# Adjusting the strain along [010] under uniaxial stress to reach a target volume per atom in MgCo3O4 (P2/m)

In this example, the strain along [010] under uniaxial stress is sought at which the volume per atom of MgCo3O4 (P2/m) reaches 8.911 Å³, within 0.009 Å³. The question is answered by calculations with PBEsol in the unnamed code. Calculations can be run only at the following settings: -3.6, -2.4, -1.2 and 0 %.

The first run is made at 0 %, and a value of 8.941 Å³ is obtained.

So far the result is too high. It is known that stretching a crystal usually gives it more volume. Accordingly, -1.2 % is tried next, and 8.894 Å³ is obtained. For the target of 8.911 Å³, the two neighbouring settings -1.2 % and 0 % bracket the value, but each misses it by more than the tolerance. The closest result is therefore taken: 8.894 Å³, obtained with -1.2 %. A linear estimate places the target at about -0.8 %.